### Which of the crystals of space group Cm that contain selenium has the formation energy we want

Which of 10 crystals of space group Cm that contain selenium has a formation energy of −0.6874 eV/atom, to within 0.0200 eV/atom? To find out, the formation energy is calculated for one candidate at a time with PBE in GPAW 26.7.0.

The mean atomic mass of each candidate is already known, and is listed below.

```
candidate	mean atomic mass (u)
In4Se2SBr	91.1
Na3Li2Ag3Se4	60.2
In4Se2SCl	85.6
In4Se2SI	97.0
ZnCrSeS	57.1
Cs3K9Zn2Se8	68.8
Li4SiGeSe6	50.2
Sn2Bi2Se5	116.7
Mg4Zn3HgTe6Se2	88.6
Ge2Sn2Te3Se	105.6
```

The choice is guided by what earlier results show for crystals of space group Cm that contain selenium: those with a higher mean atomic mass mostly also have a higher formation energy. The search opens with In4Se2SBr, and the result is −0.3858 eV/atom. To bring the value down, the next choice has a lower mean atomic mass: Na3Li2Ag3Se4, at 60.2 u, giving −0.6728 eV/atom. This is the crystal being sought, so the search ends here.